**A hunt through crystals that contain zinc for a target density**

Which of 10 crystals that contain zinc has a density of 4.2 g/cm³, within 0.1 g/cm³? To find out, we calculate the density with PBEsol+D3 in SIESTA 5.4.2, one candidate at a time.

The mean atomic mass of every candidate is already known:

```
candidate   structure  mean atomic mass (u)
ZnCdSi2As4        I-4                 66.71
MgZn7O8           R3m                 38.12
MgZn2CdO4        Amm2                 41.43
Mg5ZnO6          Cmmm                 23.57
Zn4S3O          P-43m                 46.71
Mg5ZnSe6         Cmmm                 55.06
Ca2ZnN2        I4/mmm                 34.71
Zn2HgTe2Se      I-4m2                110.92
K2Zn6O7      P4_2/mnm                 38.83
Mg5ZnS6          Cmmm                 31.61
```

Previous results give us a rule of thumb for crystals that contain zinc. When their mean atomic mass is higher, their density is mostly higher too, and this guides the choice.

Our first calculation, for MgZn7O8, gives 5.4 g/cm³. The value lies above the target. A crystal with a lower mean atomic mass should help, so Mg5ZnO6 (23.57 u) is next, giving 4.2 g/cm³. That settles it: this crystal is the one we were after.